# Share of Te replaced by Se needed for a chosen mean nearest-neighbour distance in WTe2 (single layer)

At which share of Te replaced by Se does the mean nearest-neighbour distance of WTe2 (single layer) reach 2.517 Å, within 0.006 Å? Calculations with PET-OMAD-S+D3(BJ) in UPET 0.3.1 are used to find out. The available settings are limited to 0, 37.5, 62.5, 87.5 and 100 %.

First up is 0 %, giving 2.710 Å. Run one used an extreme setting, and its value was too high. That leaves settings on one side only, and 62.5 % comes next, giving 2.563 Å.

By a linear estimate from the last two points, the target sits at about 82 %. The run at 87.5 %, the closest available, gives 2.531 Å. A straight line through the last two runs reaches the target at about 98 %. The nearest available setting is 100 %, which gives 2.515 Å. Close enough to 2.517 Å, so no further runs are needed.